# Adjusting biaxial strain in the (001) plane to reach a target density in TiVMnCo (P4mm)

For TiVMnCo (P4mm), the question is which biaxial strain in the (001) plane gives a density of 7.11 g/cm³, with a tolerance of 0.01 g/cm³. The runs use SevenNet-l3i5 in SevenNet 0.13.0. Calculations are available only at -0.75, 0, +0.75 and +1.5 %.

The search begins at 0 %, which gives 7.06 g/cm³. So far the value is too low. It is known that stretching a crystal usually lowers its density, and this points to −0.75 % as the next setting. The calculation there gives 7.11 g/cm³. The result is within the tolerance, and with that the search is complete after two runs.